This search aims to find the share of Cl replaced by Br at which CsMgCl3 (R-3m) attains a transverse speed of sound of 1.60 km/s, to within 0.03 km/s, using SevenNet-0 calculations in SevenNet. Runs were possible at 11.1, 55.6, 77.8 and 100 % and at no other settings, which limits the question to these points.

The first run, at 100 %, gives 1.37 km/s. With the first run at a limit of the range and its value too low, the search could move in one direction only. It turned next to 77.8 %, and the result was 1.39 km/s.

The direction was right, the distance not yet sufficient, so the next run at 55.6 % gives 1.51 km/s. Since the last change was in the right direction but too small, we go further to 11.1 % and obtain 1.67 km/s. The target of 1.60 km/s falls between the results for 11.1 % and 55.6 %, and since no setting lies between these two, the search stops here without success. Of the pair, 11.1 % comes closest, at 1.67 km/s. A linear estimate between the two gives about 31 %.

The table below lists every run described above, in the order in which it was made.

| share replaced (%) | transverse speed of sound (km/s) |
|---|---|
| 100 | 1.37 |
| 77.8 | 1.39 |
| 55.6 | 1.51 |
| 11.1 | 1.67 |